The lattice parameter a of LaS (rock salt) depends on the pressure. We seek the setting that gives 5.6912 Å, within 0.0060 Å, using calculations with PBEsol in VASP. The search is restricted to the settings at which runs can be performed, namely 0, 2, 4 and 6 GPa.

The first run, at 4 GPa, gives 5.7255 Å.

As the value found so far is too high and pressure usually shortens the lattice parameters, the search continues with 6 GPa. The result at this setting is 5.6914 Å. The result therefore meets the target within the tolerance. In total, two runs were needed.